At what biaxial strain in the (001) plane does the strain normal to the plane of CrSb2 (Pnn2) come to 0.4 %, within 0.1 %? The runs below, done with PBE in VASP, answer this. Keep in mind that we can run it at -1.5, -0.75, +0.75 and +1.5 %, and at no other setting.

The first run was at -1.5 %, with a result of 0.9 %.

Up to now the value is too high. It is known that a crystal that is stretched in a plane usually gets thinner across it. Following that, the search moves on to +0.75 %, where the result is -0.5 %.

Going by a straight line through the last two points, the target should be reached near -0.70 %. The nearest available setting, -0.75 %, gave 0.4 %.

This result is close enough to 0.4 %, so no further runs are needed. The search took three runs in total.